Which of 12 crystals that contain oxygen has a band gap of 0.80 eV, within 0.10 eV? The band gap is calculated with revPBE in Quantum ESPRESSO, one candidate at a time. The crystal structures were relaxed beforehand with PBEsol.

Known beforehand for all candidates is the mean atomic mass, given here:

```
candidate	mean atomic mass (u)
Li2NbBiO6 (R-3)	41.18
Ti2N2O (Cmc2_1)	27.95
ZrNb2MoO8 (Pmm2)	41.75
BaSr2TiMoO8 (R3m)	44.95
SrRuO3 (Imma)	47.34
TiFe2BiO6 (R3)	46.45
In2CuSnO6 (P-6m2)	50.79
Na2O (Pn-3m)	20.66
CaHf4O8 (R-3m)	67.85
MgZn3CdO5 (Cm)	41.28
MgO (P4_2/mnm)	20.15
BaTi2PbO6 (P4mm)	53.63
```

For crystals that contain oxygen, earlier results link a higher mean atomic mass to a smaller band gap in most cases. Candidates are chosen with this in mind.

The first candidate is Ti2N2O. Its band gap comes out as 2.20 eV. This is too high, so the next candidate has a higher mean atomic mass: ZrNb2MoO8, with 41.75 u. It gives 0.00 eV. Linear estimate from the last two results: a mean atomic mass of about 36.73 u. The closest remaining candidate is Li2NbBiO6, at 41.18 u. Result: 1.50 eV. The result exceeds the target. Next comes MgZn3CdO5, whose mean atomic mass is higher at 41.28 u. Result: 0.85 eV. The search ends with this crystal.